Matching a target maximum zone-centre phonon frequency without LO shift within a set of crystals that contain yttrium

Which of 10 crystals that contain yttrium has a maximum zone-centre phonon frequency without LO shift of 697.0 cm⁻¹, within 10.0 cm⁻¹? We calculate the maximum zone-centre phonon frequency without LO shift with SevenNet-0+D3(BJ) in SevenNet, one candidate at a time. We start from the bulk modulus of each candidate, which earlier calculations provide. The values are collected below.

```
candidate,bulk modulus (GPa)
Li6LaYAs4 (P2/m),67
YSc4GaN6 (Cm),210
Y2AlGaO6 (R3),148
YScAlN3 (P3m1),219
Y6ScInN8 (R-3m),159
YTaO4 (P2_1),159
Na2CeYSe4 (C2/m),41
YAl2GaN4 (P-42m),165
Li6LaYP4 (P2/m),66
YSc6N7 (Immm),197
```

We pick candidates with one trend in mind. In earlier results for crystals that contain yttrium, a higher bulk modulus mostly came with a higher maximum zone-centre phonon frequency without LO shift. Our first run is for Y6ScInN8, which gives 565.9 cm⁻¹. We need a higher result, which points to a higher bulk modulus. YSc4GaN6, with 210 GPa, gives 701.6 cm⁻¹. This is within the tolerance, so this crystal is the one we were looking for.